**Finding the strain along [111] under uniaxial stress that gives Fe (fcc) the wanted density**

We want to find the strain along [111] under uniaxial stress at which Fe (fcc) has a density of 9.121 g/cm³, within 0.005 g/cm³. The runs are done with PBEsol in GPAW. Keep in mind that calculations are available only at 0, +0.5, +1 and +1.5 %, so the answer has to be one of these settings.

The calculation at 0 % comes out at 9.219 g/cm³. So far the result is too high. Recall that stretching a crystal usually lowers its density. Following that, we try +0.5 % next and obtain 9.187 g/cm³. A linear estimate from the last two points puts the target near +1.53 %. We take the closest setting, +1.5 %, and obtain 9.123 g/cm³. This is within the tolerance, so the search stops here.